We search 8 crystals that contain titanium for one with an elastic constant C33 of 334 GPa, give or take 3 GPa, running PET-OMat-S in UPET 0.3.1 for one candidate at a time.

The formation energies of the candidates come from earlier calculations and are listed below.

```
candidate          formation energy (eV/atom)
TiMoN (R3m)                            −0.824
TiCo2Si2 (I4/mmm)                      −0.615
TiCoCu2 (P4mm)                         −0.117
Zr2Ti2VN5 (R3m)                        −1.591
TiCrMoN3 (P3m1)                        −0.800
HfTiRu3 (P4mm)                         −0.178
TiNb6N7 (R-3m)                         −1.028
Ti3N (P6_322)                          −1.013
```

The choice follows a trend from earlier results: in crystals that contain titanium, the formation energy and elastic constant C33 mostly move in opposite directions, so a higher formation energy points to a lower elastic constant C33.

Starting candidate HfTiRu3. Result: 264 GPa.

We need a higher value and turn to TiCrMoN3, with a lower formation energy of −0.800 eV/atom. It returns 349 GPa.

From the last two results, a straight line places the target at a formation energy of about −0.690 eV/atom. TiCo2Si2, with −0.615 eV/atom, lies closest and yields 302 GPa.

The search ends with no match after three runs. Judging by the results and the guiding rule, the wanted formation energy lies between −0.800 eV/atom and −0.615 eV/atom, but the untried candidates offer nothing there. The best result remains 349 GPa for TiCrMoN3.